The aim was a volume per atom of 9.387 Å³ for GaB5N6 (P-62m), within 0.020 Å³, by adjusting the biaxial strain in the (11-20) plane. All runs were rev-vdW-DF2 calculations in VASP 6.6.1. The calculations can only be run at -2.4, -1.6, -0.8 and 0 %.

To begin with I did a run at 0 % and got 9.642 Å³. Because stretching a crystal usually gives it more volume, a value that is too high tells you which side of the range to search. I therefore went to −0.8 % and got 9.512 Å³. Fitting a straight line to the last two runs points to about −1.57 %. The run at −1.6 %, as close to that as the settings allow, gave 9.384 Å³. That falls within the tolerance, so no further runs were needed.